### Progress on screening crystals that contain cadmium by formation energy

This search goes through 12 crystals that contain cadmium looking for a formation energy of −1.534 eV/atom, within 0.070 eV/atom. We run MACE-MPA-0 in MACE on one candidate at a time. For each candidate, the mean nearest-neighbour distance is known from calculations done before. The values are:

```
candidate,structure,mean nearest-neighbour distance (Å)
MnCd2Rh,Heusler,2.821
Zn6CdO7,Imm2,2.019
La2CdGeO6,P4/mmm,2.117
Mg2ZnCdAgAu,P3m1,2.788
Mg2Zn3CdTe6,P3m1,2.739
MgCd2Se2S,P2_1,2.551
CdSnP2,I-42d,2.562
MgZn6CdO8,Imm2,1.987
Zn3CdO4,Cm,2.024
AlCdCuHgSe4,I-4,2.506
CdFeCo2,P4/mmm,2.529
Cd2SiO4,I4/mmm,1.956
```

For crystals that contain cadmium, past results suggest that a higher formation energy usually comes with a larger mean nearest-neighbour distance. We pick candidates with that in mind.

The first candidate is CdFeCo2, and it gives 0.131 eV/atom. Too high. Going to a smaller mean nearest-neighbour distance, we tried Cd2SiO4 (1.956 Å) and got −1.711 eV/atom. A linear estimate from the last two results points to a mean nearest-neighbour distance near 2.011 Å. The nearest remaining candidate is Zn6CdO7 (2.019 Å), which gives −1.497 eV/atom. This is the one we were looking for, found after three runs.